Among 13 crystals that contain gallium, we look for one with a minimum direct gap of 0.8 eV, to within 0.1 eV. Each candidate is calculated in turn, with DD-r2SCANH in VASP. For the structures, we relied on a prior relaxation with r2SCAN.

The table below gives the mean atomic mass of each candidate, which is known beforehand.

```
candidate,mean atomic mass (u)
AlGa4As2P3 (R3m),54.9
AlGaInSb3 (Imm2),96.1
GaP (zinc blende),50.3
Ga2O3 (C2/m),37.5
AlGaInP3 (Imm2),50.7
AlGa2Ag3O6 (C2/m),48.8
TaGaPt (half-Heusler),148.6
ScAl2GaN4 (P2/m),28.1
AlGaInAs3 (Imm2),72.7
Al2GaN3 (P4/nmm),27.6
GaN (wurtzite),41.9
Ga2Se3 (I4_1md),75.3
AlGa2InP4 (P-42m),50.6
```

We can use a trend from earlier results. For crystals that contain gallium, the minimum direct gap is mostly smaller where the mean atomic mass is higher.

First up is AlGa4As2P3, with a minimum direct gap of 2.2 eV. Too high, so we move to a higher mean atomic mass and try AlGaInSb3 (96.1 u), which gives 0.9 eV. Close enough to 0.8 eV. This crystal is the one we were after.